For Ge3SnTeSe3 (Pm), the biaxial strain in the (001) plane was varied to bring the band gap to 1.796 eV, within 0.020 eV. Each run was a PBE0@PBE calculation in GPAW 26.7.0. All crystals had first been relaxed with r2SCAN+rVV10, and these structures were then used for the calculations. Runs were possible only at the settings -1.2, 0, +1.2 and +2.4 %, so the calculations were limited to these values.

The first setting tried was 0 %, and the result was 1.555 eV. The value was below the target. Since one run could not show the direction, a second run was made at +2.4 %, which gave 1.796 eV. The result was within the tolerance, and the search ended here after two runs.